## Tuning the band gap of ZnCN2 (I-42d) by share of Zn replaced by Mg

Target: a band gap of 4.897 eV for ZnCN2 (I-42d), within 0.020 eV. Variable: share of Zn replaced by Mg. Method: HSE06 in VASP. The set of possible settings is fixed. It consists of 0, 25, 50, 75 and 100 %.

First run: 0 %, giving 4.861 eV.

The first run used a setting at one end of the range. Its result was too low. Only settings on one side remain. The next run uses 25 % and gives 4.905 eV. The target was 4.897 eV. This result is within the tolerance, so the search ends.